**Tuning the volume per atom of HfN (rock salt) through the biaxial strain in the (001) plane**

To find the biaxial strain in the (001) plane at which HfN (rock salt) attains a volume per atom of 11.84 Å³, within 0.01 Å³, we performed a series of SevenNet-l3i5 calculations with SevenNet. Since runs are possible only at 0, +0.5, +1 and +1.5 %, the answer is restricted to these values.

An initial calculation at +0.5 % yields 11.76 Å³. It is known that stretching a crystal usually gives it more volume. As the current result was too low, this pointed to +1.5 % as the next setting, and the run there gave 11.92 Å³. A straight line through the last two results reaches the target at about +1.00 %. The nearest available setting is +1 %, which gives 11.84 Å³. The result is thus within the tolerance, and the search concluded after three runs in total.